## The minimum direct gap of Zn2SeS (Cm) as a function of strain along [100] under uniaxial stress

At which strain along [100] under uniaxial stress does Zn2SeS (Cm) have a minimum direct gap of 1.702 eV, within 0.003 eV? Calculations with LDA in SIESTA provide the answer. These calculations start from structures relaxed with r2SCAN, not with the method used for the properties themselves. Runs exist for -1, -0.5, 0, +0.5 and +1 % and for no other settings, so the question has to be answered on this grid.

Our first run is at 0 %. It gives 1.678 eV.

The result is too low, but from one point we cannot yet see the direction. A second run at -1 % gives 1.709 eV.

Since the results at -1 % and 0 % bracket the target, we choose -0.5 %, which lies between them, and obtain 1.702 eV.

With this value inside the tolerance, the search is complete after three runs.